# Finding the biaxial strain in the (0001) plane that gives Mg2AsI (P3m1) a target mean nearest-neighbour distance

We search for the biaxial strain in the (0001) plane at which the mean nearest-neighbour distance of Mg2AsI (P3m1) reaches 2.5955 Å within 0.0008 Å, computing each run with PET-OMAD-S in UPET. Runs are possible only at -2.25, -1.5, -0.75 and 0 %, and the search therefore stays within this set.

We start at -0.75 % and obtain 2.6025 Å.
The current value is too high. Since stretching a crystal usually moves its atoms apart, the search moves to -1.5 %, which gives 2.5955 Å.
The result meets the target of 2.5955 Å within the tolerance, so the search stops here.